### Selecting a crystal with a set density from crystals that contain mercury

The search covers 12 crystals that contain mercury and looks for a density of 5.7 g/cm³ within 0.1 g/cm³. Each candidate is calculated in turn with PET-MAD-S 1.6 in UPET 0.3.1.

The mean atomic mass is available for all candidates beforehand:

| candidate | structure | mean atomic mass (u) |
|---|---|---|
| Cd3HgSe4 | P-43m | 106.71 |
| CsHg4As3 | P4/mmm | 145.00 |
| CdHgTeSe | R3m | 129.89 |
| Zn3Hg3Te4Se2 | P3m1 | 122.19 |
| MgBeHg2Te4 | P3m1 | 118.11 |
| Cd4HgTe5 | P3m1 | 128.82 |
| Hg3Os4Si3 | C2/m | 144.69 |
| Li3Hg | Fm-3m | 55.35 |
| Hg7Te5SeS | Cm | 153.80 |
| MgZn6HgS8 | P3m1 | 54.60 |
| Cu2HgSiSe2S2 | Fmm2 | 72.23 |
| TiHgO3 | R-3c | 59.29 |

In earlier results on crystals that contain mercury, mean atomic masses and densities mostly rise together, a higher mean atomic mass going with a higher density. The search relies on this.

1. MgZn6HgS8 comes first and gives 4.4 g/cm³.
2. This is too low, so the next candidate has a higher mean atomic mass: Cu2HgSiSe2S2, with 72.23 u. It gives 5.7 g/cm³.

This is the crystal being looked for. The search ends after two runs.